For PdPtGe (Pm), the aim is a formation energy of −0.47 eV/atom, within 0.01 eV/atom, and the quantity to be varied is the share of Pt replaced by Ir. The calculations were carried out at the PET-OMat-S level in UPET 0.3.1. Calculations are, however, available only at 0, 33.3, 66.7 and 100 %, so the answer must be drawn from these settings alone.

A first calculation at 100 % produces −0.25 eV/atom. At the extreme setting tried first, the value came out too high. This leaves only the settings on one side of it, and of these 66.7 % is the next to be tried, yielding −0.34 eV/atom. A straight line through the last two runs reaches the target at about 19 %. The nearest available setting is 33.3 %, which gives −0.39 eV/atom. The change was in the right sense but too small, and 0 %, beyond the last setting, is tried next. This yields −0.47 eV/atom. The result lies within the tolerance, so no further runs are needed.